**Crystals of space group Pnnm: screening by band gap**

Goal: which of 10 crystals of space group Pnnm has a band gap of 5.4 eV, within 0.2 eV? Band gap calculated one candidate at a time, with PBE in FLEUR MaX-R8.1. Note on geometry. Relaxed earlier with PBEsol, a different method. Table of candidates with their known mean atomic mass:

| candidate | mean atomic mass (u) |
|---|---|
| WSb2 | 142.5 |
| MgCl2 | 31.7 |
| RuSb2 | 114.9 |
| TaS2 | 81.7 |
| MoSb2 | 113.2 |
| CaCl2 | 37.0 |
| Ca3In2As4 | 72.2 |
| FeSe2 | 71.3 |
| OsSb2 | 144.6 |
| CrSb2 | 98.5 |

Among crystals of space group Pnnm, earlier results link a higher mean atomic mass to a smaller band gap in most cases. The choice follows this. Started with Ca3In2As4. Got 0.2 eV. Under target, so lower mean atomic mass next. Candidate CaCl2, mean atomic mass 37.0 u. Result: 5.4 eV. This is the crystal we were looking for. The search ends.